The question here is at which pressure the lattice parameter c of TiVMnFe (P4mm) reaches 5.6865 Å, within 0.0040 Å. I answer it with calculations using PET-OMAD-S in UPET. The setup allows runs at 0, 2.5, 5 and 10 GPa, with no settings in between or beyond these.

The run at 0 GPa comes out at 5.7738 Å. The value so far is too high. Since pressure usually shortens the lattice parameters, the next run moves to 5 GPa, which gives 5.7294 Å. The straight line through the two latest points crosses the target at roughly 9.8 GPa. At 10 GPa, the nearest setting, the value is 5.6891 Å. The result is within the tolerance, so no further runs are needed. The search took three runs in total.

The table below lists all runs described above, in the order in which they were made.

```
pressure (GPa)   c (Å)
0               5.7738
5               5.7294
10              5.6891
```